# Search over pressure for a target mean nearest-neighbour distance of AuPd2 (Cmcm)

Runs with EAM in LAMMPS were carried out on AuPd2 (Cmcm) to find the pressure that gives a mean nearest-neighbour distance of 2.7669 Å, within 0.0020 Å. Only the settings 0, 2, 4 and 8 GPa are available for the runs.

A first run was made at 2 GPa, giving 2.7774 Å. With the value so far being too high, the search is moved towards 8 GPa, because pressure usually brings the atoms closer together. This run gives 2.7483 Å. A straight line through the last two runs reaches the target at about 4.2 GPa. The nearest available setting, 4 GPa, was run next and gave 2.7672 Å. The value is accepted, since it falls within the tolerance of the target. The search ends after three runs.